The question is which of 14 crystals that contain arsenic reaches a minimum optical phonon frequency of 110 cm⁻¹, with a tolerance of 4 cm⁻¹. Candidates are calculated individually with r2SCAN in VASP 6.6.1.

The volume per atom of each candidate is known from earlier calculations and is listed below.

| candidate | structure | volume per atom (Å³) |
|---|---|---|
| Al3AsP2 | I-4m2 | 21.2 |
| K4CdAs2 | R-3m | 38.4 |
| GaIn5As2N4 | P31m | 18.4 |
| InBSbAs | R3m | 23.2 |
| BAs | wurtzite | 13.7 |
| In2SbAs | R3m | 31.9 |
| InCdAsTe | R3m | 31.7 |
| RbMg4As2P | P4/mmm | 25.4 |
| B3AsP2 | I-4m2 | 12.3 |
| In6As5P | P3m1 | 28.0 |
| GaIn2As3 | I-4m2 | 26.5 |
| Ca2MgAsN | P4/mmm | 19.2 |
| PdAs2 | Pa-3 | 18.3 |
| AlInSbAs | Pmm2 | 28.7 |

The candidates are crystals that contain arsenic. For such crystals that contain arsenic, earlier results link a larger volume per atom with a lower minimum optical phonon frequency in most cases. The choice relies on this link.

GaIn5As2N4 is calculated first and gives 61 cm⁻¹. Below target. Next is B3AsP2, chosen for its smaller volume per atom (12.3 Å³), with the result 221 cm⁻¹. Joining the two most recent results by a straight line indicates a volume per atom of about 16.5 Å³. Among those left, PdAs2 (18.3 Å³) lies nearest and gives 99 cm⁻¹. To bring the value up, BAs is calculated next, with a smaller volume per atom of 13.7 Å³. It yields 139 cm⁻¹. The search ends without a match. Judging from the results so far and the rule guiding the search, the wanted crystal should have a volume per atom between 13.7 Å³ and 18.3 Å³, but none of the remaining candidates falls in that range. The closest result was that of PdAs2, at 99 cm⁻¹.